## Choice of strain along [001] under uniaxial stress for a target volume per atom of GeSnO4 (C2)

Runs with r2SCAN in VASP determine at which strain along [001] under uniaxial stress the volume per atom of GeSnO4 (C2) comes to 19.12 Å³, within 0.01 Å³. Runs can be made at -0.8, 0, +0.8 and +1.6 % and at no other settings.

We start at 0 % and obtain 18.98 Å³. The result so far is too low. The search continues on the side indicated by the fact that stretching a crystal usually gives it more volume, with +0.8 % giving 19.05 Å³. The last two runs, joined by a straight line, point to about +1.60 %. The nearest setting, +1.6 %, gives 19.11 Å³. This is within tolerance of the target, 19.12 Å³, and the search ends after three runs.

All runs described above, in the order performed:

\begin{tabular}{lr}
\hline
strain (\%) & volume per atom (Å³) \\
\hline
0 & 18.98 \\
0.8 & 19.05 \\
1.6 & 19.11 \\
\hline
\end{tabular}